The biaxial strain in the (001) plane that brings SiGe2Sn (C2/m) to the wanted density

The task is to find the biaxial strain in the (001) plane at which SiGe2Sn (C2/m) has a density of 4.65 g/cm³, within 0.01 g/cm³. I use PET-OMat-S calculations in UPET for it. I can run the calculations at -2, -1, 0, +1 and +2 % and at no other settings.

The first result, at 0 %, is 4.71 g/cm³.

The value so far is too high. Since stretching a crystal usually lowers its density, I move to +1 %, which gives 4.65 g/cm³. This lies within the tolerance, so I stop the search.